At which pressure does the linear thermal expansion coefficient at 300 K of InP (zinc blende) come to 3.0 ×10⁻⁶/K, within 0.2 ×10⁻⁶/K? Calculations with LDA in VASP 6.6.1 answer this. The settings that can be run are 0, 2, 4 and 6 GPa, and nothing in between.

A first calculation at 0 GPa yields 4.1 ×10⁻⁶/K. Since the starting setting was an extreme one and its result came out too high, the search can only move in one direction. Trying 4 GPa gives 1.9 ×10⁻⁶/K. Drawing a straight line through the last two results gives an estimate of about 2.0 GPa. We run at 2 GPa, the nearest available setting, and get 2.9 ×10⁻⁶/K. Since this is within the tolerance, no further runs are needed. In total the search took three runs.

For reference, here are the runs just described, listed in the order in which they were done.

```
pressure (GPa)	linear thermal expansion at 300 K (×10⁻⁶/K)
0	4.1
4	1.9
2	2.9
```